Which of 11 single layers that contain oxygen has a maximum atomic spin moment of 3.9 μB, within 0.1 μB? We calculate the maximum atomic spin moment one candidate at a time with PBEsol in VASP 6.6.1.

From earlier calculations, the mean nearest-neighbour distance is already known for every candidate:

```
candidate,mean nearest-neighbour distance (Å)
VO2,1.93
ScFeCl2O2,2.16
NiCl2O8,1.50
Cr4SBr4O3,2.17
CoO2,1.85
CoNiO4,1.85
InFeCl2O2,2.18
VCrCl2O2,2.08
MnBrO,2.13
V2GeO2,1.91
FeClO,2.04
```

Among single layers that contain oxygen, a larger mean nearest-neighbour distance has mostly gone with a larger maximum atomic spin moment in earlier results. We use that to guide the choice. We start with VCrCl2O2, which gives a maximum atomic spin moment of 2.9 μB. That is too low, so a crystal with a larger mean nearest-neighbour distance is next: InFeCl2O2, whose mean nearest-neighbour distance is 2.18 Å. It gives 3.9 μB. This is the crystal we were looking for, so the search stops here.